Here the task is to find which biaxial strain in the (001) plane gives Hf4Co4Ge7 (I4/mmm) a volume per atom of 14.87 Å³, within 0.02 Å³, and PET-OMat-S calculations in UPET 0.3.1 do the work. Now, runs can be done at -1, -0.5, 0, +0.5 and +1 %, but not at any other setting.

We start at 0 %, which gives 15.09 Å³. What we have so far is too high. Physics helps here: stretching a crystal usually gives it more volume. Following that, the next setting is −1 %, and it gives 14.87 Å³. This lands close enough to 14.87 Å³, so we are done after two runs.